Selecting from films that contain gallium by target ionisation energy

One candidate at a time, the ionisation energy of 9 films that contain gallium is calculated with LDA in CP2K until one comes to 4.858 eV within 0.050 eV. Structures come from an earlier relaxation with PBEsol. The table sets out the band gap of every candidate, as known from earlier calculations.

| candidate | crystal structure | film | band gap (eV) |
|---|---|---|---|
| Ga2InAsP2(010) | Imm2 | 12.0 Å | 0.55 |
| Ga10Hg5Te4Se6(010) | – | 9 Å, Te at the surface | 0.45 |
| GaInAsN(11-20) | P3m1 | 7.5 Å | 0.53 |
| VGaC2(11-20) | P6_3mc | 6.6 Å | 0.46 |
| AlGa3As2P2(11-20) | R3m | 7.9 Å | 1.05 |
| GaAlN2(100) | Pmn2_1 | 9.4 Å | 2.45 |
| Ga3In2As3P2(010) | Imm2 | 4.1 Å | 1.08 |
| AlGaInAs3(010) | Imm2 | 4.1 Å | 1.33 |
| Ga2BN3(10-10) | – | 8 Å, B at the surface | 2.15 |

Earlier results suggest that, within films that contain gallium, the ionisation energy is mostly higher where the band gap is larger. This informs the next choice.

A first calculation, for GaInAsN(11-20), gives 5.229 eV. That is too high. The next candidate has a smaller band gap: Ga10Hg5Te4Se6(010) (0.45 eV), which gives 4.868 eV. The search ends with this crystal, which meets the target after two runs.